Among 11 crystals that contain gallium, which one reaches a Young's modulus of 96.57 GPa within 7.00 GPa? PET-OMat-S calculations in UPET test one candidate at a time.

Earlier calculations give the formation energy of each candidate:

| candidate | formation energy (eV/atom) |
|---|---|
| RbGa6Au4 (P-6m2) | -0.26 |
| AlGa2AsP2 (I-4m2) | -0.45 |
| Ga5B2N7 (R3m) | -0.42 |
| Al4GaInN6 (P3m1) | -0.99 |
| Zn2GaInNi4 (Pmmm) | -0.22 |
| Ga2InN3 (Imm2) | -0.30 |
| GaIn2P3 (I-4m2) | -0.27 |
| AlGa4InN6 (Cm) | -0.54 |
| Al2Ga2Sb3As (Amm2) | -0.20 |
| AlGa2In3Sb6 (P3m1) | -0.11 |
| MgGa2Se4 (I-42m) | -0.77 |

Earlier results for crystals that contain gallium show that those with a higher formation energy mostly have a lower Young's modulus. This guides the choice among the candidates.

The search starts with RbGa6Au4, which gives 60.03 GPa. The value is too low. With a lower formation energy of -0.42 eV/atom, Ga5B2N7 is next and gives 109.25 GPa. This is too high, so the next candidate has a higher formation energy: Ga2InN3, at -0.30 eV/atom. It gives 213.57 GPa. This goes against the rule of thumb: the value for Ga2InN3 lies further from the target. Other factors besides the formation energy play a part. Since the value lies above the target, GaIn2P3 is chosen next for its higher formation energy of -0.27 eV/atom. It yields 89.72 GPa. This is the crystal that was looked for, and the search stops here.